Which of the crystals of four elements has the wanted maximum zone-centre phonon frequency without LO shift

The question here is which of 12 crystals of four elements has a maximum zone-centre phonon frequency without LO shift of 198.6 cm⁻¹, within 20.0 cm⁻¹. The maximum zone-centre phonon frequency without LO shift is calculated with LDA in CP2K 2026.2, one candidate at a time. The table below lists the mean nearest-neighbour distance of each candidate, taken from earlier calculations.

```json
[
  {"candidate": "Ga2InAs2P (I-4m2)", "mean nearest-neighbour distance (Å)": 2.435},
  {"candidate": "In4BAsP4 (Imm2)", "mean nearest-neighbour distance (Å)": 2.407},
  {"candidate": "SnAs2Te2Se2 (R3m)", "mean nearest-neighbour distance (Å)": 2.776},
  {"candidate": "BiAsTe2S (R3m)", "mean nearest-neighbour distance (Å)": 2.850},
  {"candidate": "AlSbPN (P3m1)", "mean nearest-neighbour distance (Å)": 2.173},
  {"candidate": "AlBAsN (P-6m2)", "mean nearest-neighbour distance (Å)": 1.860},
  {"candidate": "Bi2Sb2Te5Se (Pm)", "mean nearest-neighbour distance (Å)": 2.954},
  {"candidate": "AlBSbAs (R3m)", "mean nearest-neighbour distance (Å)": 2.211},
  {"candidate": "GeSnBi2Te5 (R3m)", "mean nearest-neighbour distance (Å)": 2.989},
  {"candidate": "GaIn2SbAs2 (Imm2)", "mean nearest-neighbour distance (Å)": 2.531},
  {"candidate": "Ga3InSb3As (Cm)", "mean nearest-neighbour distance (Å)": 2.561},
  {"candidate": "GeBiSbS4 (I-4m2)", "mean nearest-neighbour distance (Å)": 2.685}
]
```

In earlier results for crystals of four elements, the maximum zone-centre phonon frequency without LO shift was mostly lower when the mean nearest-neighbour distance was larger. The next candidate is chosen with this in mind. Starting with Ga3InSb3As, we obtain 248.2 cm⁻¹. The value is too high, which points to a larger mean nearest-neighbour distance. The next choice, GeBiSbS4 at 2.685 Å, yields 231.3 cm⁻¹. A straight line through the two latest results meets the target at a mean nearest-neighbour distance of about 2.925 Å, so the next candidate is Bi2Sb2Te5Se, at 2.954 Å. It yields 162.1 cm⁻¹. Drawing a straight line through the last two results, we expect the target near a mean nearest-neighbour distance of 2.812 Å. SnAs2Te2Se2, with 2.776 Å, is the nearest remaining candidate and gives 202.6 cm⁻¹. So this is the crystal that was looked for, and no further candidates need to be checked.